Searching crystals of three elements for a given effective electron mass

The question is which of 10 crystals of three elements has an effective electron mass of 0.331 mₑ, within 0.020 mₑ. The effective electron mass is calculated with GLLB-SC in GPAW 26.7.0, for one candidate at a time. These calculations start from structures relaxed with LDA.

Earlier calculations give the minimum direct gap for every candidate. They are listed below.

```
candidate         structure  minimum direct gap (eV)
Si2SnO6                  C2                      6.7
CdSnO3                  R-3                      3.2
GaPO4                P3_121                      8.3
ScAl5N6                  R3                      6.4
BaCa2Sb2              P-3m1                      2.7
Zn5CdTe6               C222                      1.0
Si2Ge3Sn               Imm2                      0.8
Zn6TeSe5                 R3                      2.3
BaTiO3     cubic perovskite                      3.9
Sr2CaF6               P-3m1                     13.2
```

The choice is guided by earlier results. For crystals of three elements, those with a larger minimum direct gap mostly show a larger effective electron mass. The first calculation is for Zn6TeSe5. Its effective electron mass is 0.131 mₑ. The result is too low. The next candidate is ScAl5N6, with a larger minimum direct gap of 6.4 eV. It gives 0.340 mₑ. This is the crystal that was looked for. The search ends here.